A set band gap sought among crystals of space group Pm

Aim of this series: pick out, from 14 crystals of space group Pm, a crystal with a band gap of 1.45 eV within 0.10 eV, calculating one candidate at a time with r2SCAN in the unnamed code. The table below records the volume per atom of the candidates, taken from earlier calculations.

| candidate | volume per atom (Å³) |
|---|---|
| Al | 15.97 |
| Si3C3N8 | 8.31 |
| Ge5CN8 | 11.27 |
| Ga3AlN4 | 11.13 |
| Si5CN8 | 9.71 |
| La3AlN4 | 18.58 |
| Ga4As3P | 22.09 |
| La3GaN4 | 19.01 |
| Ge2CN4 | 10.06 |
| Si7C | 17.33 |
| Y3AlN4 | 15.67 |
| SiC5N8 | 6.80 |
| GeC2N4 | 7.91 |
| ZrC | 13.60 |

Guide for the choice: in earlier results for crystals of space group Pm, those with a larger volume per atom mostly had a smaller band gap.

Started with La3GaN4, which gave 0.86 eV.

Since the value was too low, the next candidate needed a smaller volume per atom. Al, at 15.97 Å³, was run and gave 0.00 eV.

Contrary to the guide, Al gave a result further from the target, which showed that the volume per atom was not all that counted. Search continued. To bring the value up toward the target, a smaller volume per atom was tried: Si5CN8, at 9.71 Å³, which gave 2.35 eV.

From a straight line through the last two points, the target lay at a volume per atom of about 12.11 Å³. Ge5CN8, at 11.27 Å³, was the closest match left, and it gave 1.50 eV.

The value fell within the tolerance, so the search ended with this crystal.